**Search for a specific minimum direct gap among crystals that contain carbon**

Among 12 crystals that contain carbon, I looked for one with a minimum direct gap of 3.4 eV (within 0.1 eV), calculating candidates one by one with AM05 in VASP. These values refer to structures relaxed beforehand with PBE. The candidates and their known mean atomic masses are as follows.

| candidate | structure | mean atomic mass (u) |
|---|---|---|
| ZrSi7C8 | P3m1 | 23.99 |
| Si2CO6 | C222 | 18.24 |
| SiPbC2 | P3m1 | 64.83 |
| MgC2 | I4/mmm | 16.11 |
| TiSiC2 | P3m1 | 24.99 |
| TiSiC2 | Cm | 24.99 |
| Si6GeC5 | P31m | 25.10 |
| SiC2N4 | Cc | 15.45 |
| Si7PbC8 | P3m1 | 31.24 |
| Li3AgB4C4 | P2/m | 18.33 |
| Si6GeC7 | R3m | 23.23 |
| Si7SnC8 | P3m1 | 25.71 |

Among crystals that contain carbon, a higher mean atomic mass has generally gone together with a smaller minimum direct gap in earlier results. The selection here is guided accordingly.

Starting with Si6GeC5, the result is 1.5 eV.

Since the result is below the target, I chose a crystal with a lower mean atomic mass, namely MgC2 (16.11 u), which gave 3.4 eV.

This crystal is accordingly the one that was being looked for, and no further candidates need to be examined.